Looking through crystals that contain lanthanum for a wanted maximum zone-centre phonon frequency without LO shift

Aim: among 13 crystals that contain lanthanum, find one with a maximum zone-centre phonon frequency without LO shift of 819.20 cm⁻¹ (tolerance 20.00 cm⁻¹). Each candidate is calculated in turn with LDA, using the unnamed code. Table of mean nearest-neighbour distances for the candidates, taken from earlier calculations:

```
candidate  structure  mean nearest-neighbour distance (Å)
LaLuAl2O6     P4/mmm                                 1.98
BaLaZr2O6      Fm-3m                                 2.23
LaCuO2          R-3m                                 1.93
LaYAl2O6      P4/mmm                                 1.99
La2I3F3         Amm2                                 2.65
LaCo2Ge         R-3m                                 2.45
LaRu4P12        Im-3                                 2.34
La2MnFeO6      Fm-3m                                 2.04
LaYO3          P-3m1                                 2.31
La2MnCoO6      Fm-3m                                 2.03
La2TiMnO6      Fm-3m                                 2.05
La3LuO6           Cm                                 2.27
La2RuSbO6      Fm-3m                                 2.16
```

Earlier results for crystals that contain lanthanum show that those with a larger mean nearest-neighbour distance mostly have a lower maximum zone-centre phonon frequency without LO shift. Used this to choose the next candidate. Run 1: La3LuO6, with a maximum zone-centre phonon frequency without LO shift of 557.96 cm⁻¹. Result below target. Next candidate LaLuAl2O6, whose mean nearest-neighbour distance of 1.98 Å is smaller. It gives 853.28 cm⁻¹. From a linear estimate the target should lie at a mean nearest-neighbour distance of about 2.01 Å. The nearest candidate still untried is LaYAl2O6, at 1.99 Å, which gives 819.03 cm⁻¹. This is the crystal sought (target 819.20 cm⁻¹). Search stopped after three runs.